**The lattice parameter a of Ge2Pb5C3 (P3m1) as a function of the pressure**

The question is at which pressure the lattice parameter a of Ge2Pb5C3 (P3m1) reaches 3.7379 Å, within 0.0020 Å. Calculations with r2SCAN in GPAW provide the answer. Only the settings 0, 0.5, 1 and 1.5 GPa can be examined, as the runs are restricted to these values.

At 0 GPa, the initial run yields 3.7628 Å.

Because pressure usually shortens the lattice parameters, a result that is too high points to the side of the range where 1 GPa lies, and the run at that setting gave 3.7379 Å.

That result falls within the tolerance, which brought the search to an end.